The net spin moment per atom of crystals that contain zirconium: a screening study

This search looks among 14 crystals that contain zirconium for a net spin moment per atom of 1.49 μB within 0.06 μB. Candidates are taken one by one, and each is calculated with PBE+U in VASP. The following table collects the volume per atom of the candidates, as obtained in earlier calculations.

```
candidate     structure  volume per atom (Å³)
LiZr2CoF11         C2/m                  14.0
CsZrNiF7           Cmcm                  15.7
LiZr2FeF11         C2/m                  14.2
ZrMnAgO4           Imma                  13.5
K2ZrCo2O6          C2/m                  16.2
Eu4ZrZn15          R-3m                  21.2
Mg5ZrCr4O15        Pmm2                  12.8
Eu6Zr2Hf3S16     I4/mmm                  25.0
NaZrMnF7           Cmcm                  15.0
Zr2CoO5            Cmcm                  13.8
GdZrF7             P2_1                  16.6
GdZrPt6        P6_3/mmc                  17.2
Rb2ZrNi3F12        R-3m                  16.8
GdZrAgO4           Pbcm                  15.5
```

We can use a trend from earlier results for crystals that contain zirconium: those with a larger volume per atom mostly show a larger net spin moment per atom.

Mg5ZrCr4O15 is the first candidate. Its result is 0.00 μB.

The result is too low. Going to a larger volume per atom leads us to Eu4ZrZn15 (volume per atom 21.2 Å³), with a result of 1.48 μB.

This crystal therefore meets the target of 1.49 μB, and the search is complete.